## A search over the share of As replaced by Sb for a target lattice parameter b of Ga2In3As2P3 (Cm)

Using VASP at the PBE level, I search for the share of As replaced by Sb that brings the lattice parameter b of Ga2In3As2P3 (Cm) to 4.296 Å, with a tolerance of 0.006 Å. Only the settings 0, 25, 50, 75 and 100 % could be computed, so the answer has to be chosen from among them.

The initial run at 50 % gives a value of 4.217 Å. This is too low, and a single run does not show which direction to take, so I run a second calculation at 0 %. It gives 4.171 Å. The previous step led away from the target. A run on the other side, at 75 %, yields 4.252 Å. I continue in the same direction to 100 %, as the previous step was too short. It gives 4.292 Å. This is close enough to 4.296 Å to meet the tolerance, and I stopped there.